## How to pick, from crystals that contain caesium, a crystal with a chosen heat capacity at 300 K

Which of 11 crystals that contain caesium has a heat capacity at 300 K of 26.14 J/(K·mol of atoms), within 0.09 J/(K·mol of atoms)? We calculate the heat capacity at 300 K with PET-OMAD-S in UPET, one candidate at a time.

Before we start, it helps to look at the mean nearest-neighbour distance of each candidate, which is known from earlier calculations.

\begin{tabular}{lr}
\hline
candidate & mean nearest-neighbour distance (Å) \\
\hline
CsBiS2 (R-3m) & 2.99 \\
CsK3Br4 (Pm-3m) & 3.39 \\
CsAu3Se2 (P-3m1) & 2.65 \\
CsLuS2 (R-3m) & 2.88 \\
Cs3RbBr4 (Pm-3m) & 3.56 \\
CsK3Cl4 (Pm-3m) & 3.24 \\
Cs2InAgCl6 (Fm-3m) & 2.77 \\
Cs2NaInF6 (Fm-3m) & 2.33 \\
Cs2HgO2 (I4/mmm) & 2.31 \\
CsK3F4 (Pm-3m) & 2.77 \\
CsYTe2 (R-3m) & 3.24 \\
\hline
\end{tabular}

For crystals that contain caesium, earlier results suggest that a larger mean nearest-neighbour distance usually goes with a higher heat capacity at 300 K. This helps us decide which candidate to try.

The first candidate is CsBiS2, and its heat capacity at 300 K comes out as 24.88 J/(K·mol of atoms). Since the value falls short, we look for a larger mean nearest-neighbour distance. Cs3RbBr4 has 3.56 Å, and its result is 26.17 J/(K·mol of atoms). This lies within the tolerance, so the search ends with this crystal.